The band gap of 10 crystals of space group Pnma is to be calculated with LDA in GPAW, one candidate at a time, until one meets 1.763 eV within 0.090 eV. Before these calculations, the structures had been relaxed with r2SCAN. The candidates and their known mean atomic mass are listed below.

```json
[
  {"candidate": "Al2SiO5", "mean atomic mass (u)": 20},
  {"candidate": "ZrPdSi", "mean atomic mass (u)": 75},
  {"candidate": "TaCuS3", "mean atomic mass (u)": 68},
  {"candidate": "Ba2CdO3", "mean atomic mass (u)": 73},
  {"candidate": "ZrPtSi", "mean atomic mass (u)": 105},
  {"candidate": "GaInO3", "mean atomic mass (u)": 47},
  {"candidate": "CdTiO3", "mean atomic mass (u)": 42},
  {"candidate": "W3C", "mean atomic mass (u)": 141},
  {"candidate": "BiSeI", "mean atomic mass (u)": 138},
  {"candidate": "IrSi", "mean atomic mass (u)": 110}
]
```

Among crystals of space group Pnma, a higher mean atomic mass has mostly gone with a smaller band gap in earlier results, which helped direct the search. The search starts with ZrPdSi, for which the band gap is 0.000 eV. Since the result lies below the target, we turn to a crystal with a lower mean atomic mass, namely Al2SiO5 (20 u), which yields 5.113 eV. The straight line through the last two points reaches the target at a mean atomic mass near 56 u, and GaInO3, whose mean atomic mass of 47 u is closest among those left, yields 1.740 eV. This is the crystal that was sought, and the search ends here.